Which of 11 crystals that contain cadmium has an effective hole mass of 0.6 mₑ, within 0.1 mₑ? We calculate the effective hole mass for one candidate at a time, using PBE in SIESTA. The table below lists the band gap of each candidate. These values come from earlier calculations.

```
candidate    structure  band gap (eV)
Mg6ZnCd3O10         Pm           1.75
MgZn2CdTe4          Pm           1.28
Mg2Cd4SeS5        P3m1           1.60
Mg6Zn3CdO10         Pm           2.34
Mg2Cd2HgS5        P3m1           0.88
Mg2Cd2HgSe5       P3m1           0.50
Mg2ZnCdO4         P3m1           0.95
TiCd2SnO6           R3           1.87
Cd5TeSe3S         Imm2           0.50
Cd2SeS              Cm           0.86
Cd4HgTe5          Imm2           0.35
```

Earlier results for crystals that contain cadmium show a trend. Those with a larger band gap mostly have a larger effective hole mass. I used this to choose the next candidate.

The search begins with Cd2SeS. Its effective hole mass is 0.3 mₑ. The result is below the target. The next candidate should have a larger band gap. We choose MgZn2CdTe4, at 1.28 eV. It gives 0.2 mₑ. MgZn2CdTe4 did not behave as expected. Its result is further from the target. This shows that band gap is not the only factor. We keep searching. Since the result is too low, we look for a larger band gap. TiCd2SnO6 has 1.87 eV. Its result is 1.3 mₑ. We draw a straight line through the last two results. It meets the target at a band gap of about 1.49 eV. The nearest remaining crystal is Mg2Cd4SeS5 (1.60 eV). Its result is 0.5 mₑ. This is within the tolerance of the target. So this is the crystal we were looking for.